We ask at which share of Ta replaced by Sb the gap between filled and empty levels of Ta2O5 (Pmmn) reaches 3.022 eV, within 0.040 eV. HSE06 calculations in VASP 6.6.1 answer this. Calculations are available only at 0, 6.25, 12.5 and 25 %.

Run one uses 6.25 % and gives 3.804 eV. This exceeds the target. A single run gives no direction. At 25 %, the result is 3.035 eV. The result lies within the tolerance. The search ends after two runs.